**Finding the pressure at which Mg4ZnCdO6 (P2/m) reaches a chosen lattice parameter a**

This part asks at which pressure the lattice parameter a of Mg4ZnCdO6 (P2/m) comes to 5.14 Å, with a tolerance of 0.01 Å. To answer this, calculations were run with PBEsol in GPAW 26.7.0. Only a fixed set of settings is available for the runs, namely 0, 4, 8, 12 and 16 GPa.

The first run, at 0 GPa, gives 5.29 Å.

The current result is too high. From physics it is known that pressure usually shortens the lattice parameters. Following this, the next run used 4 GPa and gave 5.24 Å.

Following a straight line through the last two points, the target should be reached at about 12.0 GPa. At 12 GPa, the closest setting available, the result is 5.17 Å.

From the last two runs, a straight line would reach the target near 15.4 GPa. Since the nearest available setting is 16 GPa, the next run uses it and gives 5.14 Å.

This result is close enough to the target of 5.14 Å, and the search stops after four runs.

The table below lists all the runs described above, in the order in which they were made.

```
pressure (GPa)  a (Å)
0                5.29
4                5.24
12               5.17
16               5.14
```